A crystal with the wanted longitudinal speed of sound among crystals that contain tellurium

Target: a longitudinal speed of sound of 2.518 km/s, within 0.030 km/s, among 11 crystals that contain tellurium. Each candidate is calculated separately with PBE+D3(BJ) in CP2K 2026.2. Each candidate's mean atomic mass is already available. The list:

| candidate | structure | mean atomic mass (u) |
|---|---|---|
| Zn4Te3Se | P-43m | 90 |
| Cd4Te3Se | P-43m | 114 |
| LiIn2CuTe4 | I-4 | 101 |
| Cd6Te4SeS | P3 | 108 |
| CdTe | zinc blende | 120 |
| InTlTe5 | I-4 | 137 |
| Tl2Te5 | I4/m | 150 |
| K2AlInTe4 | I-42m | 91 |
| Cd2TeSe | P-4m2 | 108 |
| In2Te5 | I4/m | 124 |
| LiAgTe | half-Heusler | 81 |

Past results on crystals that contain tellurium point one way. A higher mean atomic mass usually comes with a lower longitudinal speed of sound, and that helps decide what to try.

I started with In2Te5, which gives a longitudinal speed of sound of 2.714 km/s. The result is above the target, so the next candidate should have a higher mean atomic mass. InTlTe5 has 137 u and comes out at 2.528 km/s. This result fits, so this crystal is the answer and the search ends.